The question is at which isotropic strain the volume per atom of Se (P3_121) reaches 29.6 Å³, within 0.1 Å³. Calculations with PBE in the unnamed plane-wave code answer it. Runs are available only at -1.55, -1.42, -0.33, 0, +0.51, +0.71, +2.86, +4.95 and +5.55 %.

At 0 %, the first run gives 29.9 Å³. The next run uses -1.55 % and gives 28.6 Å³. This choice follows from the last result, which was too high, and from the fact that a stretched lattice has more volume per atom.

A linear estimate from the last two runs puts the target near -0.36 %. The closest available setting is -0.33 %, which gives 29.6 Å³. This lies close enough to the target of 29.6 Å³. The search stops after three runs.

The table that follows summarises the runs. Their order is the order of calculation.

```
strain (%)  volume per atom (Å³)
0                           29.9
-1.55                       28.6
-0.33                       29.6
```